Among 12 crystals that contain tantalum, we search for one with a maximum zone-centre phonon frequency without LO shift of 291 cm⁻¹ within 20 cm⁻¹. Candidates are computed one by one using PBEsol in the unnamed code. Earlier calculations give the volume per atom of each candidate, as listed below.

| candidate | structure | volume per atom (Å³) |
|---|---|---|
| Hf2TaC2N | P3m1 | 11.57 |
| TiTaMo2 | P2/m | 15.91 |
| Zr2TaSi2 | P4/mbm | 17.22 |
| TaIrO4 | P2_1/c | 10.14 |
| CaMg14Ta | P-6m2 | 22.62 |
| TaAlW | P-6m2 | 16.52 |
| Ta2VRu2N5 | P-6m2 | 10.00 |
| HfTa2Nb2N5 | I4mm | 10.72 |
| Sc2TaNbO8 | P2 | 11.53 |
| TaCu | CsCl type | 14.64 |
| TaVGe | P4/nmm | 14.91 |
| ZrTaAl2 | P4/mmm | 17.46 |

Among crystals that contain tantalum, a larger volume per atom has mostly gone with a lower maximum zone-centre phonon frequency without LO shift in earlier results. The choice of candidates follows this trend. Starting with Hf2TaC2N yields 635 cm⁻¹. Next is ZrTaAl2, whose volume per atom of 17.46 Å³ is larger. Its result is 312 cm⁻¹. A larger volume per atom is needed, and CaMg14Ta (22.62 Å³) is calculated next, returning 278 cm⁻¹. Since this agrees with the target of 291 cm⁻¹, the search ends with this crystal.